Screening crystals of the Cu3Au type by minimum optical phonon frequency

Target: a minimum optical phonon frequency of 85.8 cm⁻¹, within 3.0 cm⁻¹, among 11 crystals of the Cu3Au type. Candidates were calculated one by one with EAM in LAMMPS.

The table lists the known mean atomic mass of every candidate.

| candidate | mean atomic mass (u) |
|---|---|
| FeCu3 | 61.6 |
| TaAg3 | 126.1 |
| Ni3Au | 93.3 |
| Ni3Pt | 92.8 |
| CuAg3 | 96.8 |
| CoNi3 | 58.8 |
| Au3Pd | 174.3 |
| AlPd3 | 86.6 |
| FeAu3 | 161.7 |
| FeAg3 | 94.9 |
| NiPt3 | 161.0 |

Among earlier results for crystals of the Cu3Au type, those with a higher mean atomic mass mostly have a lower minimum optical phonon frequency, which guides the choice here.

1. First up is FeAu3: its minimum optical phonon frequency comes out at 89.1 cm⁻¹.
2. The result is above the target, so we moved to Au3Pd, whose mean atomic mass is higher at 174.3 u. It gives 84.9 cm⁻¹.

That identifies the crystal sought, and no further candidates are needed.